A target effective electron mass among crystals of three elements

This search covers 9 crystals of three elements. The target is an effective electron mass of 0.8 mₑ, within 0.1 mₑ. r2SCAN calculations in the unnamed code are run for one candidate at a time. All calculations start from structures that PBE+D3(BJ) had already relaxed.

The band gap of each candidate is known from earlier calculations. The values are listed below.

| candidate | band gap (eV) |
|---|---|
| AlB3As4 (P-6m2) | 0.544 |
| ZnSnO2 (P4mm) | 1.741 |
| WSeS (P-6m2) | 0.676 |
| AlB3N4 (P-6m2) | 3.523 |
| Al2SeS (P-6m2) | 1.520 |
| LiBiO2 (P4mm) | 1.788 |
| AlB3P4 (P-6m2) | 0.645 |
| AlCuCl4 (P2/m) | 2.188 |
| In2SeS (P-6m2) | 0.909 |

Within crystals of three elements, the band gaps and effective electron masses from earlier results mostly rise together. A larger band gap thus points to a larger effective electron mass. This guides which candidate is tried next. Candidate one is Al2SeS. Its calculated effective electron mass is 0.5 mₑ. The result falls short of the target. So we choose AlB3N4, whose band gap is larger at 3.523 eV. Its result is 0.9 mₑ. This is the crystal that was looked for. No further candidates need to be checked.